## Screening crystals that contain iron for a target bulk modulus

The question is which of 8 crystals that contain iron has a bulk modulus of 175 GPa, within 3 GPa. I calculate the bulk modulus for one candidate at a time with rigid-ion Morse in LAMMPS.

From earlier calculations I already have the mean nearest-neighbour distance for every candidate:

<table>
<tr><th>candidate</th><th>mean nearest-neighbour distance (Å)</th></tr>
<tr><td>CrFeO3 (R32)</td><td>1.928</td></tr>
<tr><td>ScFeO3 (R32)</td><td>2.013</td></tr>
<tr><td>Zr2FeCuO6 (R3)</td><td>2.011</td></tr>
<tr><td>AlFe3O6 (R3)</td><td>1.871</td></tr>
<tr><td>SrTiFe2O6 (R3)</td><td>1.971</td></tr>
<tr><td>Cr3FeO6 (R3)</td><td>1.933</td></tr>
<tr><td>AlFeO3 (R32)</td><td>1.864</td></tr>
<tr><td>CrFe3O6 (R3)</td><td>1.916</td></tr>
</table>

In earlier results for crystals that contain iron, the ones with a larger mean nearest-neighbour distance have mostly shown a lower bulk modulus. This guides which candidate I try next. I start with AlFe3O6. Its bulk modulus comes out as 241 GPa. Since the result exceeds the target, I choose SrTiFe2O6, with a larger mean nearest-neighbour distance of 1.971 Å. It yields 167 GPa. Too low. The next candidate has a smaller mean nearest-neighbour distance: Cr3FeO6 (1.933 Å). The result is 235 GPa. Search closed without a match. From the results so far and the rule that guided the search, the wanted crystal should have a mean nearest-neighbour distance between 1.933 Å and 1.971 Å, but none of the untried candidates falls in that range. The closest result was that of SrTiFe2O6, at 167 GPa.